The study seeks the thickness of a film with (001) faces at which Cs2Te (Pnma) has an ionisation energy of 3.109 eV, within 0.008 eV. We run PBEsol in Quantum ESPRESSO to find it. Runs are available at 5.7, 11.4, 17.1 and 22.8 Å and at no other setting.

The search begins at 11.4 Å, which gives 3.024 eV.

This is too low, and one run does not show which way to go, so we try 22.8 Å next. It gives 3.133 eV.

The target lies between the results at 11.4 Å and 22.8 Å, so we run at 17.1 Å, between them. It gives 3.113 eV.

With this the search reaches 3.109 eV within the tolerance and stops.